**Determination of the share of Si replaced by Ge at which Si (diamond) attains a target lattice parameter a**

It was to be determined at which share of Si replaced by Ge the lattice parameter a of Si (diamond) comes to 5.4723 Å within 0.0200 Å. Calculations were performed with CP2K at the PBE level. For this search, computations are limited to the settings 0, 25, 62.5, 75 and 100 %.

The first run, at 62.5 %, gave 5.6475 Å. With the value above the target and only one run available, a second point was required. At 0 %, 5.4652 Å was obtained. This lies within the tolerance, and the search is ended. An exact value of 5.4723 Å would, by interpolation between the runs, correspond to about 2.4 %.